### The volume per atom of Pt (fcc) as a function of the biaxial strain in the (110) plane

Which biaxial strain in the (110) plane brings the volume per atom of Pt (fcc) to 14.93 Å³, within 0.01 Å³, was established by successive SOGGA calculations with VASP. Calculations are available only at -0.5, 0, +0.5 and +1 %, so the search is confined to these settings.

A first run at 0 % produces 14.84 Å³. It is known that stretching a crystal usually gives it more volume. As the result so far was too low, the search continued with +0.5 %, yielding 14.90 Å³. The last step went in the right direction but not far enough, so the next calculation is made further on, at +1 %. It gives 14.97 Å³. Between +0.5 % and +1 %, two adjacent settings among those available, the result passes through the target of 14.93 Å³ without either one falling within the tolerance. Of these, +0.5 % is closer, at 14.90 Å³, and linear interpolation suggests the target would be met at about +0.71 %.